The question here is the share of Co replaced by Ni at which Nb3Co8 (C2/m) attains a formation energy of -0.27 eV/atom, within 0.01 eV/atom, and it is answered by calculations with MACE-MPA-0 in MACE 0.3.16. Runs could be performed at 0, 37.5, 62.5, 87.5 and 100 % and at no other settings.

Starting at 87.5 %, the value obtained is -0.24 eV/atom.

This is too high, and one run does not show which way to go, so a second run is made at 37.5 %. It gives -0.14 eV/atom.

The last step went the wrong way, so the next run is at 100 %, on the other side. It gives -0.26 eV/atom.

The result falls within the tolerance, which concluded the search.